# How the pressure can be chosen to give BaZrSeO2 (P4/mmm) a required minimum direct gap

We wish to determine the pressure that brings the minimum direct gap of BaZrSeO2 (P4/mmm) to 3.247 eV, to within 0.009 eV. The calculations are made in GPAW 26.7.0 with HSE06@PBE. The crystal structures used here had previously been relaxed with PBEsol. The calculations can be carried out only at the following settings: 0, 2.5, 5 and 10 GPa.

We begin at 0 GPa and obtain 3.318 eV.
Since the first run sat at the edge of the available settings and its value was too high, the remaining settings all lie on one side. Of these, 5 GPa is tried next and gives 3.227 eV.
Since the results at 0 GPa and 5 GPa enclose the target, the next run is at 2.5 GPa, between the two. The result is 3.272 eV.
No available setting gives a result within the tolerance. The neighbouring settings 2.5 GPa and 5 GPa give results on either side of the target of 3.247 eV, yet both miss it. Of these, 5 GPa comes closest, with 3.227 eV. Interpolating linearly between them, we would expect the target at about 3.9 GPa.

For reference, every run from the preceding steps is collected in the following table, in the order of execution.

```
pressure (GPa)  minimum direct gap (eV)
0                                 3.318
5                                 3.227
2.5                               3.272
```